**Locating the biaxial strain in the plane normal to [001] at which TiO2 (anatase) attains a given pressure**

To establish the biaxial strain in the plane normal to [001] that gives TiO2 (anatase) a pressure of -6.15 GPa (tolerance 0.30 GPa), a series of LDA calculations was performed with the unnamed code. Runs are available at +0.6, +1.2, +1.8, +2.4 and +3 % and at no other settings.

The search started at +0.6 %, where the value obtained was -1.23 GPa. It is known that stretching a crystal lowers the pressure in it. With the current value too high, the search moved to +1.2 %, where the result was -2.48 GPa. A straight line through the last two points reaches the target at about +2.96 %. The nearest available setting is +3 %, which gave -6.33 GPa. The result is within the tolerance, and no further runs were needed. In total the search took three runs.